A target volume per atom sought across crystals of space group R3m that contain carbon

Calculations with GFN1-xTB in tblite are used to find, among 11 crystals of space group R3m that contain carbon, one whose volume per atom equals 18.85 Å³ within 0.40 Å³. One candidate is calculated at a time. The candidates and their known mean atomic mass are as follows.

```
candidate   mean atomic mass (u)
Si4Ge4PbC                  62.21
Ge3C2                      48.38
Si3Ge3PbC                  65.17
HfSi4C5                    35.09
TiSi4C5                    22.03
Ge3C                       57.48
Ge4PbC5                    55.78
Si5Ge2C                    37.21
ZrSi4C5                    26.36
Si2Ge3Sn2C                 65.44
Ti3V2CN4                   31.35
```

For crystals of space group R3m that contain carbon, earlier results indicate that mean atomic mass and volume per atom mostly rise together. Candidates with a higher mean atomic mass are therefore expected to have a larger volume per atom.

The search starts with Ti3V2CN4, which gives 8.55 Å³. Too low, so the search moves to a higher mean atomic mass. Si2Ge3Sn2C, with 65.44 u, gives 21.90 Å³. The straight line through the two most recent results reaches the target at a mean atomic mass of about 57.65 u. Ge3C, whose mean atomic mass of 57.48 u is nearest, yields 18.61 Å³. After three runs, Ge3C is found to meet the target, with 18.61 Å³.